### Search among crystals with the Heusler structure that contain nickel for a given maximum zone-centre phonon frequency without LO shift

Calculations with LDA in GPAW, one candidate at a time, look for a maximum zone-centre phonon frequency without LO shift of 200.81 cm⁻¹ within 5.00 cm⁻¹ among 8 crystals with the Heusler structure that contain nickel.

Already known mean atomic mass per candidate:

| candidate | mean atomic mass (u) |
|---|---|
| TiGaNi2 | 58.7 |
| AlNi2Ag | 63.1 |
| Al2NiMo | 52.2 |
| Al2NiCu | 44.1 |
| HfGaNi2 | 91.4 |
| Ni2AgSn | 86.0 |
| AlGaNi2 | 53.5 |
| TaGaNi2 | 92.0 |

In earlier results for crystals with the Heusler structure that contain nickel, mean atomic masses and maximum zone-centre phonon frequencies without LO shift mostly move in opposite directions: a higher mean atomic mass usually means a lower maximum zone-centre phonon frequency without LO shift. This guides the choice. For AlNi2Ag, the first candidate, maximum zone-centre phonon frequency without LO shift is 282.91 cm⁻¹. Above the target, so a higher mean atomic mass is tried next. HfGaNi2, at 91.4 u, gives 200.51 cm⁻¹. Close enough to 200.81 cm⁻¹, so this is the crystal sought.